Target: a formation energy of −1.5610 eV/atom, within 0.0600 eV/atom, for one of 13 crystals that contain indium. Calculations are done one at a time with PBEsol in VASP 6.6.1. Earlier calculations give the mean nearest-neighbour distance of each candidate:

| candidate | structure | mean nearest-neighbour distance (Å) |
|---|---|---|
| InTe | C2/m | 2.862 |
| Al2In4Sb3As3 | P3m1 | 2.630 |
| LaSc3InN5 | Imm2 | 2.236 |
| AlIn3Hg2Te8 | C2 | 2.750 |
| In2O3 | R3m | 2.126 |
| AlGaIn3As4P | Cm | 2.486 |
| K2InAs | P6_3/mmc | 3.236 |
| ScInP2 | P4/mmm | 2.665 |
| Y2InN3 | Immm | 2.385 |
| Ga3In4BSb8 | P3m1 | 2.584 |
| LaInPt | P-62m | 2.927 |
| Sc3InO6 | Cm | 2.042 |
| In4Sb3As | P-43m | 2.731 |

For crystals that contain indium, earlier results link a larger mean nearest-neighbour distance with a higher formation energy in most cases. Candidates are picked with this in mind.

Run 1 is AlIn3Hg2Te8. Result: −0.2724 eV/atom.

Since the value is too high, a crystal with a smaller mean nearest-neighbour distance is chosen next. This is LaSc3InN5, with 2.236 Å, and it gives −1.4009 eV/atom.

On a linear estimate, the required mean nearest-neighbour distance is about 2.163 Å. The nearest remaining crystal, In2O3 with 2.126 Å, gives −1.5822 eV/atom.

It meets the target of −1.5610 eV/atom. This is the crystal sought.